### Finding the thickness of a film with (100) faces at which TiTaSi4 (Amm2) reaches the wanted surface energy

For TiTaSi4 (Amm2), I look for the thickness of a film with (100) faces at which the surface energy comes to 2.002 J/m², within 0.007 J/m², using PBEsol in the unnamed code. I can run the calculations at 3.5, 5.3, 7.1 and 8.8 Å and at no other settings.

Starting at 3.5 Å, I get a value of 2.251 J/m². The first run was made at an extreme of the available settings, and the value obtained was too high. Only the settings on one side therefore remain, and 5.3 Å is taken next. It gives 2.162 J/m².

The step helps but falls short, so 7.1 Å is next. It gives 2.015 J/m². That is the right direction, but not yet far enough. At 8.8 Å, further on, I get 1.998 J/m². It falls within the tolerance, which ends the search after four runs.